The aim is a Fermi velocity of 3.728 ×10⁵ m/s for HfMoCN (P3m1), within 0.008 ×10⁵ m/s. The biaxial strain in the (0001) plane required is searched for with PBE in SIESTA. All calculations were performed on structures relaxed with PBEsol. No settings other than -3, -2, -1 and 0 % were considered in the runs.

The search is started at 0 %, which gives 3.576 ×10⁵ m/s. A value that is too low was obtained in the first run, which used the extreme setting. Only one side is therefore left, and -1 % is run next, giving 3.613 ×10⁵ m/s.

The last step went the right way but not far enough, so -2 %, further on, is tried next. It gives 3.662 ×10⁵ m/s. A linear estimate from the last two runs places the target at about -3.3 %, so the nearest available setting, -3 %, is used. It gives 3.731 ×10⁵ m/s. This is within the tolerance, and the search is ended.